**Which of the crystals that contain osmium has the density I am after**

Target: a density of 6.7 g/cm³, within 0.3 g/cm³, among 15 crystals that contain osmium. Calculations are PBE in VASP, one candidate per run.

Candidates with their mean atomic mass, known in advance:

```
candidate    structure  mean atomic mass (u)
OsC6             Fm-3m                    37
OsSe4           P6/mmm                   101
ZnOs2      cubic Laves                   149
AlOs2As2        I4/mmm                   111
ZnOsTe          P4/nmm                   128
OsO             P6/mmm                   103
SrOs             P2_13                   139
CsOs2            F-43m                   171
OsBr         CsCl type                   135
Pd2Os      cubic Laves                   134
Ti2Os         I4_1/amd                    95
NiOs            P4/mmm                   124
LiOs2      cubic Laves                   129
AgOs4            Im-3m                   174
OsMo2           P6/mmm                   127
```

Previous results for crystals that contain osmium link a higher mean atomic mass with a higher density in most cases, and I choose the next candidate with that in mind.

I started with CsOs2 and got 12.2 g/cm³. The result is above the target, so I picked AlOs2As2, with a lower mean atomic mass of 111 u. Result: 10.8 g/cm³. To bring the value down I chose OsC6, whose mean atomic mass of 37 u is lower. Its result is 6.6 g/cm³. Good enough: this crystal meets the target, and it took three runs.